The task is to find the strain along [110] under uniaxial stress at which the uniaxial stress of CsPbIBr2 (P4/mmm) reaches −0.19 GPa, within 0.03 GPa. We answer it with PBEsol calculations in GPAW. Here the available settings are -1.6, -0.8, +0.8 and +1.6 %, and results exist for no others.

Starting at −0.8 %, the result is −0.14 GPa.

As the value we have is too high, we use the fact that more stretching needs more tensile stress to decide where to go next. This points to −1.6 %, for which the calculation gives −0.28 GPa.

Although −0.19 GPa falls between the results for the neighbouring settings −1.6 % and −0.8 %, neither of them comes within the tolerance, so the search ends without a match. Of the two, −0.8 % comes closest with −0.14 GPa, and interpolating linearly between them puts the target near −1.09 %.